## Selecting from crystals of space group P2/c by formation energy

Goal: among 12 crystals of space group P2/c, find one with a formation energy of −2.24 eV/atom within 0.06 eV/atom. Each candidate is calculated in turn with PBE+U using VASP. The volume per atom of each candidate is known from earlier calculations, as listed below.

| candidate | volume per atom (Å³) |
|---|---|
| CrNiCu2O4 | 11.4 |
| NaLi3Cr2O6 | 9.4 |
| MnTlW2O8 | 13.5 |
| MnAgMo2O8 | 12.4 |
| Li2Mn3GaO8 | 10.4 |
| NaV2NiO7 | 12.0 |
| RbV2SbO7 | 14.3 |
| Cs2VFeF8 | 17.5 |
| Na2MnCoO4 | 10.7 |
| Rb2V2OF10 | 18.4 |
| KV2MnO7 | 12.9 |
| Li2VNi3O8 | 10.6 |

Guiding the choice is a trend from earlier results for crystals of space group P2/c: those with a larger volume per atom mostly have a lower formation energy.

A first calculation, for Na2MnCoO4, returns −1.78 eV/atom. Above target, so the search moves to a larger volume per atom: MnTlW2O8 at 13.5 Å³ gives −1.98 eV/atom. Linear estimate: a volume per atom near 17.1 Å³. The closest remaining candidate is Cs2VFeF8 at 17.5 Å³, which yields −3.04 eV/atom. Drawing a straight line through the last two points suggests a volume per atom of roughly 14.5 Å³, so RbV2SbO7 (14.3 Å³) is next. It gives −2.23 eV/atom. The search ends here, after four runs: this crystal meets the target, −2.24 eV/atom.